In this section, 13 crystals that contain mercury were searched for one with a minimum direct gap of 3.6 eV to within 0.1 eV. The runs were made one after another with HSE06 in VASP 6.6.1. The crystal structures had been relaxed beforehand with r2SCAN.

For every candidate, the mean atomic mass had been known beforehand. The values are given below.

| candidate | structure | mean atomic mass (u) |
|---|---|---|
| CdHgSnSe3 | P3m1 | 111 |
| HgCdTe2 | R3m | 142 |
| HgCdTe2 | Pmc2_1 | 142 |
| ZnCd2Hg3Te3S3 | Cm | 114 |
| Cu2HgSiTe4 | Pmn2_1 | 108 |
| ZnHgTeS | Pmm2 | 106 |
| NaGaHg2Se3S | Cm | 95 |
| Hg7SeS6 | Imm2 | 120 |
| Cd3HgTe2S2 | P3m1 | 107 |
| Cd2HgSeS2 | Imm2 | 95 |
| Zn3HgTe2Se2 | Pm | 101 |
| Cu2HgSnSe4 | I-42m | 95 |
| MgHgO2 | R-3m | 64 |

In choosing among the candidates, use was made of earlier results for crystals that contain mercury: those with a higher mean atomic mass had mostly shown a smaller minimum direct gap.

The search began with HgCdTe2 (Pmc2_1), which gave 0.7 eV.

Since the result was too low, the search moved to NaGaHg2Se3S, a crystal with a lower mean atomic mass of 95 u. Its value was 1.2 eV.

The value lay below the target. The next candidate therefore had a lower mean atomic mass: MgHgO2, with 64 u, which gave 3.6 eV.

It was thus the crystal that had been looked for, with a result matching the target of 3.6 eV.